For Ca4InBi (P4mm), the question was at which share of Ca replaced by Sr its volume per atom would equal 36.9 Å³, to within 0.4 Å³. Runs with PET-OMat-S in UPET were made to answer it. Runs could be performed only at 0, 37.5, 50, 87.5 and 100 %.

The first run, at 87.5 %, gave 40.4 Å³. The value lay above the target, but one run did not indicate the direction of change. A second run at 50 % gave 37.8 Å³. A linear estimate from the last two runs put the target at about 37 %, so the next run was made at the nearest available setting, 37.5 %. It gave 36.9 Å³. The search was complete after three runs, with 36.9 Å³ at 37.5 % meeting the target of 36.9 Å³.